Goal: one of 13 crystals that contain germanium with a Debye temperature of 453.9 K, within 10.0 K. Candidates are calculated singly with MACE-MPA-0 in MACE 0.3.16. I list below the known mean nearest-neighbour distance of the candidates, as obtained in earlier calculations.

| candidate | structure | mean nearest-neighbour distance (Å) |
|---|---|---|
| Ge9Pb | R3m | 2.5001 |
| Ti3Co3Si2Ge | P-6 | 2.4257 |
| Si3GeSnC5 | C222_1 | 1.9455 |
| PdPt5Ge3 | Amm2 | 2.5152 |
| GeSe2 | I-42d | 2.3983 |
| NiPd3Pt2SiGe2 | Pm | 2.4339 |
| ZrGe2SnO8 | C222 | 1.9518 |
| NiRuGe2 | Pmc2_1 | 2.4337 |
| Si3GeP4SeO | P1 | 2.1025 |
| GaCo3Ge2 | P6/mmm | 2.4156 |
| Ta6SiGe | Pm-3 | 2.6024 |
| Ge3PbTe2Se2 | C2/m | 2.8785 |
| HfTiGe2 | Pmma | 2.6944 |

The choice follows what earlier results show for crystals that contain germanium, namely that the Debye temperature tends to fall as the mean nearest-neighbour distance rises. My first run is for HfTiGe2, and the result is 236.5 K. Since this falls short, the next candidate should have a smaller mean nearest-neighbour distance. I choose GeSe2, at 2.3983 Å, and get 170.8 K. With GeSe2 the result went the wrong way, which shows that the mean nearest-neighbour distance is not the only factor. I carry on. To bring the value up, Si3GeSnC5 is taken next, since its mean nearest-neighbour distance is smaller (1.9455 Å). The result is 705.5 K. The straight line through the last two results crosses the target at a mean nearest-neighbour distance near 2.1586 Å. The nearest candidate still open is Si3GeP4SeO, with 2.1025 Å, and its result is 361.5 K. A straight line through the last two results puts the target at a mean nearest-neighbour distance of about 2.0603 Å. Of the candidates left, ZrGe2SnO8 comes nearest, with 1.9518 Å, and it gives 463.3 K. The result lies within the tolerance, so this crystal is the one sought.